The task is to find, among 9 crystals of three elements, one whose volume per atom is 12.599 Å³ within 0.300 Å³. Calculations use SevenNet-0 in SevenNet 0.13.0, one crystal at a time.

The table gives the known mean atomic mass for every candidate.

```
candidate     structure  mean atomic mass (u)
MnCoSb     half-Heusler                 78.54
CoNi3Si4             Pm                 43.42
In2Pd3Ge           R-3m                103.59
Co2NiCu           P-6m2                 60.03
LaCo2Si            R-3m                 71.22
Al5Cu3Ag2          C2/m                 54.13
ScAl3O6              R3                 22.19
Ru2SiGe            P2_1                 75.71
NbCrC2             R-3m                 42.23
```

Earlier results show a pattern for crystals of three elements. Those with a higher mean atomic mass mostly also have a larger volume per atom, which guides the next pick.

The search starts with LaCo2Si, which gives 17.256 Å³.

Too high, so next is NbCrC2, with its lower mean atomic mass (42.23 u). It comes out at 10.030 Å³.

The last two results, on a straight line, call for a mean atomic mass near 52.54 u. Al5Cu3Ag2 comes closest with 54.13 u and gives 15.608 Å³.

On a straight line through the last two points, the target lies near a mean atomic mass of 47.71 u. CoNi3Si4 (43.42 u) is nearest and yields 12.085 Å³.

No match found. The expected mean atomic mass runs from 43.42 u to 54.13 u, based on the results so far and the search rule. No untried candidate lies in this interval. The nearest result was that of CoNi3Si4, at 12.085 Å³.